**The density of states near the Fermi level across crystals of space group P6/mmm and the search for a target value**

The study searches 8 crystals of space group P6/mmm for one with a density of states near the Fermi level of 0.306 states/eV per atom, within 0.020 states/eV per atom. We compute the density of states near the Fermi level for one candidate after another, using WC+SOC in FLEUR. A relaxation with PBEsol precedes these calculations and fixes the structures.

The following table lists the mean atomic mass, known beforehand for every candidate.

```
candidate  mean atomic mass (u)
YPt5                     177.38
LaPt5                    185.72
ScB2                      22.19
LiPt5                    163.72
AlB2                      16.20
CaPt5                    169.25
NbB2                      38.18
SrPd5                    103.29
```

Earlier results for crystals of space group P6/mmm show that those with a higher mean atomic mass mostly have a higher density of states near the Fermi level. This guides the choice of candidates.

1. The first candidate is NbB2, and its density of states near the Fermi level comes out as 0.342 states/eV per atom.
2. Too high. The next candidate, ScB2, has a lower mean atomic mass (22.19 u) and yields 0.308 states/eV per atom.

That matches the target of 0.306 states/eV per atom, and the search stops after two runs.